Finding the uniaxial strain along z at which MgTe (zinc blende) reaches a target pressure

The aim here is to find the uniaxial strain along z at which the pressure of MgTe (zinc blende) equals -0.55 GPa to within 0.06 GPa. The calculations use PBEsol as implemented in the unnamed plane-wave code. Calculations are available only at -3, -2.5, -2, -1, -0.5, +1, +1.5, +2 and +2.5 %.

Beginning at -0.5 %, the calculation returns 0.17 GPa. It is known that stretching a crystal lowers the pressure in it. Given a result that is too high, the search continued with +1.5 %, which gave -0.54 GPa. This meets the target -0.55 GPa within the tolerance, and no further run is needed.